The question is at which pressure the mean nearest-neighbour distance of Au (fcc) comes to 2.8619 Å, within 0.0020 Å. It is settled by PBEsol calculations run in SIESTA 5.4.2. Possible settings: 0, 2, 4 and 8 GPa only.

Run one is at 0 GPa and gives 2.8997 Å. Next run: 2 GPa, chosen because the value is too high and pressure usually brings the atoms closer together. It gives 2.8895 Å.

By a straight line through the last two points, the target lies at about 7.4 GPa. The run at 8 GPa, the closest setting available, gives 2.8616 Å. Target reached within the tolerance after three runs, so no further runs are needed.